The target is a mean nearest-neighbour distance of 2.8140 Å, within 0.0400 Å. The candidates are 12 crystals of space group I4/mmm. One candidate at a time is calculated with PET-OMAD-S in UPET 0.3.1. The table gives the known mean atomic mass for every candidate.

| candidate | mean atomic mass (u) |
|---|---|
| Al3InN4 | 31 |
| ScCu2PS2 | 45 |
| CaCu2P2 | 46 |
| Zr2TiC3 | 44 |
| K2Mg5Sn3 | 56 |
| Nb3Au2 | 135 |
| HfPd2 | 130 |
| Sr2HgN2 | 81 |
| Sn4PbTe5 | 132 |
| CoNi2Si6 | 38 |
| ZrTi2C3 | 37 |
| NbW2 | 154 |

For crystals of space group I4/mmm, the mean atomic mass and the mean nearest-neighbour distance tend to rise together. A higher mean atomic mass usually means a larger mean nearest-neighbour distance. The search uses this pattern. For Al3InN4, the first candidate, the mean nearest-neighbour distance is 2.0454 Å. The value is too low. The search moves to a higher mean atomic mass. For HfPd2, with 130 u, the result is 2.7699 Å. The last two results, joined by a straight line, suggest a mean atomic mass of about 136 u. Among those left, Nb3Au2 (135 u) is closest, and it gives 2.8250 Å. This crystal meets the target of 2.8140 Å. The search ends here.